**Selection of crystals of space group I-4 by mean nearest-neighbour distance**

The question addressed here is which of 11 crystals of space group I-4 has a mean nearest-neighbour distance of 2.349 Å, within 0.030 Å. The mean nearest-neighbour distance is calculated for one candidate at a time with PBE in CP2K 2026.2. For all candidates, the mean atomic mass is available beforehand and appears in the table that follows.

```
candidate   mean atomic mass (u)
VBO4                          21
Cu2ZnSnSe4                    78
ZrSi4C5                       26
GaInCu2S4                     55
HgAl2Se4                      81
Hf2SiGeO8                     49
HfGe5N8                       47
Cu2ZnSnS4                     55
YV2InO8                       36
Si4SnC5                       29
LaScTa2O8                     56
```

Earlier results for crystals of space group I-4 show that those with a higher mean atomic mass mostly have a larger mean nearest-neighbour distance, and this tendency guides the choice of candidates.

The search begins with HfGe5N8, for which the calculation gives 1.883 Å. Because this value is below the target, the next calculation concerns Cu2ZnSnSe4, whose mean atomic mass is higher, at 78 u. It returns 2.481 Å. Since the value exceeds the target, the search turns to a crystal with a lower mean atomic mass, namely GaInCu2S4 (55 u). The result is 2.345 Å. The result matches the target of 2.349 Å, so this crystal is the one sought, found after three runs.